Which of 10 crystals that contain lithium has a minimum direct gap of 0.7 eV, within 0.1 eV? The minimum direct gap is calculated for one candidate at a time, with HSEsol in VASP. All structures come from an earlier relaxation with r2SCAN.

The candidates and their known mean atomic masses are listed below.

| candidate | structure | mean atomic mass (u) |
|---|---|---|
| LiHfTiBiO6 | F-43m | 53.8 |
| LiInO2 | P6_3/mmc | 38.4 |
| SrLi4CS | P-6m2 | 22.8 |
| LiO | P6_3/mmc | 11.5 |
| LiPbBO4 | I-4 | 41.3 |
| NaLiTe2 | P6_3/mmc | 71.3 |
| RbLi2Sb | Heusler | 55.3 |
| NaLi2Sb | Heusler | 39.7 |
| LiSiBO4 | I-4 | 15.7 |
| NaLiS2 | P6_3/mmc | 23.5 |

We choose candidates using a trend in earlier results for crystals that contain lithium. In these, the minimum direct gap is mostly smaller when the mean atomic mass is higher.

First, LiPbBO4 is calculated. The result is 3.2 eV.

Too high. A crystal with a higher mean atomic mass is next. RbLi2Sb has 55.3 u and gives 2.1 eV.

The result is above the target. The next choice is NaLiTe2, with a higher mean atomic mass of 71.3 u. It gives 0.8 eV.

The value fits the target within the tolerance. The search ends after three runs.